**Search among crystals of three elements for a target Fermi velocity**

Sought is a crystal among 10 crystals of three elements whose Fermi velocity is 3.795 ×10⁵ m/s (within 0.200 ×10⁵ m/s). Candidates are calculated one after the other with PBE, using FLEUR MaX-R8.1.

Already available for all candidates is the mean atomic mass, as listed below.

```
candidate,mean atomic mass (u)
CoPdPt (I4mm),120.1
NaCuF2 (P4/mmm),31.1
CdAg2Ge (Heusler),100.2
TaNbSi2 (Amm2),82.5
In2PdPt (C2/m),132.8
AlCuPt2 (P4/mmm),120.2
Cd2AsI (R-3m),106.7
NbCrC2 (R-3m),42.2
Co2NiRu (Pmm2),69.4
Hg2AsF (R3m),123.8
```

For crystals of three elements, earlier results indicate that the Fermi velocity is mostly higher when the mean atomic mass is higher. This trend was applied when selecting candidates.

1. The search is started with Cd2AsI. Its Fermi velocity is found to be 5.670 ×10⁵ m/s.
2. With the result above the target, TaNbSi2 is calculated next, as its mean atomic mass of 82.5 u is lower. This yields 6.790 ×10⁵ m/s.
3. For TaNbSi2, the value moved away from the target, contrary to the rule of thumb. The mean atomic mass is therefore not the only factor, and the search goes on. With the result above the target, NaCuF2 is calculated next, as its mean atomic mass of 31.1 u is lower. This yields 1.807 ×10⁵ m/s.
4. Following a straight line through the last two results, a mean atomic mass of about 51.6 u should fit. NbCrC2, with 42.2 u, is the nearest remaining and gives 3.663 ×10⁵ m/s.

This crystal is therefore the one that was sought, and the search ends after four runs.